Using VASP with PBE+D3(BJ), a series of runs is made to locate the biaxial strain in the (001) plane at which the in-plane stress of MgSn5O6 (P4mm) matches 1.22 GPa to within 0.30 GPa. Calculations can be run only at the following settings: -1.5, -0.75, +0.75 and +1.5 %.

A first calculation at -1.5 % returns -2.67 GPa. The value so far is too low. Since more stretching needs more tensile stress, the next setting lies on the side this indicates, and -0.75 % gives -1.29 GPa. Fitting a straight line to the last two results puts the target at roughly +0.61 %. The closest setting that can be used is +0.75 %, and it gives 1.23 GPa. This is within tolerance of the target, so the search ends here.

The runs described above are listed in the table below in the order in which they were carried out.

```
strain (%)  in-plane stress (GPa)
-1.5                        -2.67
-0.75                       -1.29
0.75                         1.23
```